Biaxial strain in the (001) plane as a handle on the minimum direct gap of CsPbF3 (cubic perovskite)

So, for CsPbF3 (cubic perovskite), we're looking for the biaxial strain in the (001) plane where the minimum direct gap comes out at 2.605 eV, within 0.010 eV. Each run is a PBE+D3(BJ) calculation in GPAW 26.7.0. The runs available to us cover -1.5, -0.75, 0, +0.75 and +1.5 %, and nothing in between.

At 0 %, the first calculation comes out at 2.784 eV. The result is too high. To find out which way to go, we need a second point, taken at +0.75 %, and it comes out at 2.813 eV.

We stepped away from the target there. On the other side, at −0.75 %, the result is 2.698 eV. Drawing a straight line through these two points, the target falls at roughly −1.96 %. We go to −1.5 %, the closest setting we can use, and get 2.608 eV. That is within the tolerance, so we stop.